Determination of the strain along [010] under uniaxial stress at which HfTaSi (Amm2) attains a target density

The aim is to find the strain along [010] under uniaxial stress at which the density of HfTaSi (Amm2) equals 12.248 g/cm³ to within 0.008 g/cm³. Calculations were performed with PBE in VASP. Within this data set, the setting takes the values -3, -1.5, 0, +1.5 and +3 % only.

Starting at -3 %, the calculation gives 12.298 g/cm³.

The value obtained so far is too high, and stretching a crystal usually lowers its density. The search therefore moved to -1.5 %, where the result is 12.253 g/cm³.

The deviation from the target of 12.248 g/cm³ is within the tolerance, and the search ends after two runs.